The target is a volume per atom of 23.31 Å³ for ScSb (rock salt), with a tolerance of 0.08 Å³, and the setting to be varied is the pressure. The calculations are done with PET-OMAD-S in UPET. Runs can be carried out only at 0, 1.5, 3 and 4.5 GPa, so the answer has to be found among these settings.

The initial run is made at 0 GPa and gives 24.42 Å³. So far the value is too high. Since pressure lowers the volume per atom, the next setting should lie on the side that corrects this, and 3 GPa was chosen. It gave 23.48 Å³.

Since the target has not yet been reached but the direction is correct, the next calculation goes further, to 4.5 GPa, and gives 23.07 Å³. The target of 23.31 Å³ lies between the results for 3 GPa and 4.5 GPa, which are neighbouring settings, yet neither result falls within the tolerance. The closest is 3 GPa, with 23.48 Å³. A straight line between the two results reaches the target at about 3.6 GPa.